**Finding the strain along [11-20] under uniaxial stress that gives SiC (P6_3mc) the wanted uniaxial stress**

This entry tracks the search for the strain along [11-20] under uniaxial stress that brings the uniaxial stress of SiC (P6_3mc) to −7.217 GPa, within 1.000 GPa, using PBEsol calculations in GPAW. The available runs cover -2, -1, +1 and +2 %, and nothing in between or beyond.

The first run, at +1 %, gives 4.532 GPa. The value so far is too high. Since more stretching needs more tensile stress, the next setting to try is −2 %, which gives −9.770 GPa. The last two points, joined by a straight line, hit the target at about −1.5 %. At −1 %, the nearest setting on offer, the result is −4.761 GPa. This search has no setting that works. The target of −7.217 GPa sits between the results for −2 % and −1 %, which are next to each other among the available settings, and neither is close enough. Of the two, −1 % comes nearest with −4.761 GPa. A linear interpolation gives about −1.5 % for the target.

All runs mentioned so far are collected below, in the order they were carried out.

```
strain (%)	uniaxial stress (GPa)
1	4.532
-2	-9.770
-1	-4.761
```